### Using thickness of a film with (11-20) faces to steer NaCoO2 (R-3m) toward a chosen mean nearest-neighbour distance

We look for the thickness of a film with (11-20) faces that brings the mean nearest-neighbour distance of NaCoO2 (R-3m) to 1.9866 Å, within 0.0020 Å, calculating each setting with MACE-MPA-0 in MACE 0.3.16. Only the settings 4.4, 5.9, 7.3 and 8.8 Å are available, so the search is limited to these values.

Run one is at 8.8 Å. It gives 1.9969 Å. The value from the first run, made at the extreme setting, is too high. With only one direction left, we take 5.9 Å next. The result is 1.9860 Å. That result is close enough to the target of 1.9866 Å, and we stop after two runs.